The volume per atom of Mg2Al5 (I4/mmm) is to be brought to 18.27 Å³, with a tolerance of 0.01 Å³, by varying the strain along [110] under uniaxial stress. All values are obtained from MEAM calculations in LAMMPS. Calculations can be carried out at the following settings only: -2.4, -1.2, 0, +1.2 and +2.4 %.

At 0 %, the calculation yields 18.33 Å³.

The next setting is fixed by the observation that stretching a crystal usually gives it more volume. As the present value is too high, the run is made at −1.2 %. It gives 18.27 Å³. The result agrees with the target within the tolerance, so the search is stopped after two runs.